**The biaxial strain in the (10-10) plane at which SiO2 (P6_222) reaches a set volume per atom**

The task is to find the biaxial strain in the (10-10) plane at which the volume per atom of SiO2 (P6_222) reaches 14.086 Å³, within 0.030 Å³. Calculations with SevenNet-0 in SevenNet answer this. Calculations are available only at -1.2, 0, +1.2 and +2.4 %.

Run 1 is at 0 % and gives 14.019 Å³.

A result that is too low calls for a change of setting. The change is chosen because stretching a crystal usually gives it more volume. +2.4 % is taken next. It yields 14.341 Å³.

The results at 0 % and +2.4 % bracket the target. A run at +1.2 % lies between them. It yields 14.182 Å³.

0 % and +1.2 % are neighbouring settings. The target of 14.086 Å³ lies between their results. Neither result is within the tolerance. The closer one is 0 %, with 14.019 Å³. A straight line between the two results reaches the target at about +0.5 %.

The runs described above are listed below in the order in which they were made.

```
strain (%)  volume per atom (Å³)
0                         14.019
2.4                       14.341
1.2                       14.182
```